Using PBEsol in VASP 6.6.1, we determine at which biaxial strain in the (001) plane the volume per atom of Mn2CuAsSe4 (Cm) comes to 22.70 Å³, within 0.04 Å³. The runs were limited to -2, -1, 0, +1 and +2 %, and any answer has to be chosen from among these settings.

At 0 %, the starting point, the result is 22.51 Å³. Because stretching a crystal usually gives it more volume, a result that is too low tells us which side to search on. The next run uses +2 % and gives 22.85 Å³. A linear estimate from the last two results puts the target near +1.1 %. We run the closest available setting, +1 %, and obtain 22.69 Å³. The value is within the tolerance, which completes the search after three runs.

The complete set of runs described here is given in the table that follows, in chronological order.

```
strain (%)  volume per atom (Å³)
0                          22.51
2                          22.85
1                          22.69
```